Calculations with r2SCAN in VASP are used to find which of 12 crystals that contain germanium has a minimum direct gap of 4.04 eV. Candidates are taken one by one, and a deviation of up to 0.10 eV is accepted. Before these calculations, the structures had been relaxed with PBE.

The mean atomic mass is already known for every candidate:

```
candidate,structure,mean atomic mass (u)
Ge3PbSe3S,R3m,87
In2Ge2O7,C2/m,44
GeSnTeS,R3m,88
Y2SiGeO7,Cm,36
ZrGeO4,Cmmm,38
Sr2Si2GeO8,P4bm,33
Ge2SnTe3,Cm,108
HfTiGe2O6,P4/mmm,47
Ru4Si3Ge,R3,70
Ge2N2O,Imm2,38
Si7Ge,P-43m,34
ScAuGe,half-Heusler,105
```

In crystals that contain germanium, as earlier results show, the minimum direct gap mostly falls as the mean atomic mass rises: a higher mean atomic mass goes with a smaller minimum direct gap. This guides the search. The search starts with Ge2SnTe3, which gives 0.48 eV. Since the value is too low, In2Ge2O7 is chosen next for its lower mean atomic mass, 44 u. It gives 2.39 eV. The result is below the target. A crystal with a lower mean atomic mass is next, Sr2Si2GeO8 at 33 u, and it gives 3.97 eV. This crystal meets the target, which ends the search after three runs.